The aim was to find, among 8 crystals of space group I-42m, one whose density of states near the Fermi level is 0.04 states/eV per atom to within 0.01 states/eV per atom, calculating candidates one after another with LAK in VASP. We took structures that had already been relaxed with r2SCAN. We already had the mean atomic mass of each candidate, listed here.

```
candidate   mean atomic mass (u)
BaNbAl2O6                  38.02
KLaRu2O6                   47.61
Au3AsS4                    99.26
CdAu2SnTe4                141.93
KNb2BiO6                   52.99
SrNbAl2O6                  33.05
RbV2SbO6                   40.51
KScNb2O6                   36.59
```

Among crystals of space group I-42m, a higher mean atomic mass has mostly gone with a lower density of states near the Fermi level in earlier results, and this guides which candidate to try.

For SrNbAl2O6, the first candidate, the density of states near the Fermi level is 0.36 states/eV per atom.

Since the result is too high, we chose Au3AsS4, whose mean atomic mass is higher at 99.26 u, and obtained 0.08 states/eV per atom.

Too high, so a higher mean atomic mass was needed next. CdAu2SnTe4, with a mean atomic mass of 141.93 u, yields 0.04 states/eV per atom.

CdAu2SnTe4 gives 0.04 states/eV per atom, which meets the target of 0.04 states/eV per atom after three runs.